To find a band gap of 1.97 eV, within 0.10 eV, among 9 crystals that contain nitrogen, we calculate the band gap of single candidates in turn, with revPBE in FLEUR MaX-R8.1. We did not relax the structures with the same method: that step had already been done with PBEsol. For every candidate the mean atomic mass is known beforehand, and we list it below.

```
candidate,structure,mean atomic mass (u)
YSc2Al2N5,R3m,30.28
GaInN2,R3m,53.14
Mg4ZrN4,P-43m,27.16
VMoN2,P3m1,43.73
VFeCo2N,Pmmm,47.73
NbN,WC type,53.46
VMo2N3,P-3m1,47.48
Ti2CN,P4/mmm,30.44
AlN,wurtzite,20.49
```

Among crystals that contain nitrogen, a higher mean atomic mass has mostly gone together with a smaller band gap in earlier results, and this guides our choice.

We begin with YSc2Al2N5, for which the calculation gives 0.22 eV. Too low, then, and so the next candidate should have a lower mean atomic mass. We take AlN (20.49 u) and find 4.21 eV. By a straight-line estimate, we want a mean atomic mass of about 25.99 u. The remaining candidate closest to this is Mg4ZrN4, at 27.16 u, and it gives 2.60 eV. With three runs completed, the search has found nothing, and it is worth seeing why it stops. The rule guiding the search, applied to the results so far, calls for a mean atomic mass between 27.16 u and 30.28 u when aiming at 1.97 eV. No untried candidate falls between those values. The closest we came was 2.60 eV, for Mg4ZrN4.